**Screening crystals of four elements by effective hole mass**

The task is to find which of 13 crystals of four elements has an effective hole mass of 1.432 mₑ, to within 0.090 mₑ. Calculations with PBE in VASP 6.6.1 give the effective hole mass of one candidate at a time.

For each candidate, earlier calculations already provide the minimum direct gap. The following table summarises these values.

```
candidate	minimum direct gap (eV)
MgPb4Se4S (I4mm)	0.736
ZrHfTi2O8 (Pmmm)	1.883
ZrTiSn2O6 (R3m)	2.288
Hf2SiGeO8 (Cmm2)	2.606
K2ZrZnO4 (F-43m)	2.077
AlGaBP3 (C222_1)	1.395
YScBi2O6 (P3m1)	1.944
ZnHgSiSe4 (I-4)	1.277
Al2Ga5As5P2 (R3m)	0.666
BaSrMg4Sb4 (P-3m1)	1.375
ScAlBi2O6 (P-6m2)	1.633
Zr2TiSnO8 (I-42m)	2.145
Al5GaSb2As4 (P1)	0.847
```

Among crystals of four elements, a larger minimum direct gap mostly goes with a larger effective hole mass, as earlier results show. The search uses this to pick candidates.

For the first candidate, Al5GaSb2As4, the calculation gives 0.170 mₑ.

Too low, so we pick a crystal with a larger minimum direct gap. The choice is ScAlBi2O6, at 1.633 eV, which gives 1.451 mₑ.

This crystal fits the target of 1.432 mₑ, and the search concludes after two runs in total.